Using r2SCAN+rVV10 in VASP, we calculate the effective hole mass of 8 crystals that contain strontium one by one until a value of 1.3 mₑ, within 0.1 mₑ, turns up. All structures used here come from a prior relaxation with PBEsol. Earlier calculations give the following values of band gap for the candidates:

| candidate | structure | band gap (eV) |
|---|---|---|
| Sr2SnO4 | I4/mmm | 3.60 |
| SrLiP | P-62m | 1.63 |
| SrWO4 | I4_1/a | 4.73 |
| SrWS4 | I4_1/a | 1.33 |
| SrLaInO4 | I4mm | 3.27 |
| SrLi2Nb2O7 | Cmcm | 2.20 |
| SrWSe4 | I4_1/a | 0.78 |
| Ba3SrTa2O9 | P-3m1 | 3.90 |

Earlier results for crystals that contain strontium point to a trend. A larger band gap mostly comes with a larger effective hole mass, so we pick candidates accordingly.

Candidate one: SrLi2Nb2O7. Result: 2.7 mₑ. The value is above the target. A smaller band gap is therefore sought, and SrWS4 (1.33 eV) is calculated next, giving 1.3 mₑ. After two runs, SrWS4 turns out to meet the target, with a value of 1.3 mₑ.